Searching among crystals of space group Cmc2_1 for a crystal with a chosen minimum direct gap

The aim is to find which of 9 crystals of space group Cmc2_1 has a minimum direct gap of 2.30 eV, within 0.08 eV, calculating one candidate at a time with r2SCAN in the unnamed plane-wave code. Listed here is volume per atom for the candidates, as found in earlier calculations.

```
candidate  volume per atom (Å³)
TaAlO4                    11.86
Ge2N2O                    13.80
MgCd2Te3                  34.78
Ga3PN2                    13.85
ScTaO4                    12.64
MgCd2S3                   24.45
Ag2GeTe3                  31.40
MgCd2Se3                  27.97
Hf2N2O                    20.06
```

Guiding the choice is a rule from earlier results for crystals of space group Cmc2_1: as volume per atom rises, minimum direct gap mostly falls.

A first calculation on MgCd2Te3 yields 1.78 eV. The value lies below the target. A candidate with a smaller volume per atom is needed. Ag2GeTe3, at 31.40 Å³, gives 0.32 eV. The result for Ag2GeTe3 moved away from the target, against the rule of thumb, so volume per atom is not all that counts. The search goes on. Since the result is too low, Hf2N2O is chosen next for its smaller volume per atom of 20.06 Å³, and it gives 3.82 eV. Next, MgCd2S3 is chosen, since its volume per atom of 24.45 Å³ lies nearest to the 24.98 Å³ given by a straight line through the last two results. It gives 2.31 eV. Being within the tolerance, this crystal concludes the search.